The question here is at which biaxial strain in the (001) plane the band gap of CoNiF4 (Cmmm) reaches 0.37 eV, within 0.01 eV. I answer it with calculations using PBE in the unnamed code. Runs are possible only at the following settings: 0, +1.2, +2.4 and +3.6 %.

The first run, at 0 %, gives 0.55 eV. The starting point was the extreme setting, and the value it produced was too high. Because no setting lies further out, the remaining candidates are all on one side. Running +1.2 % gives 0.50 eV. Linearly, the last two runs point to about +4.3 %. The run at +3.6 %, as close as the settings allow, gives 0.36 eV. With this result inside the tolerance, the search is complete after three runs.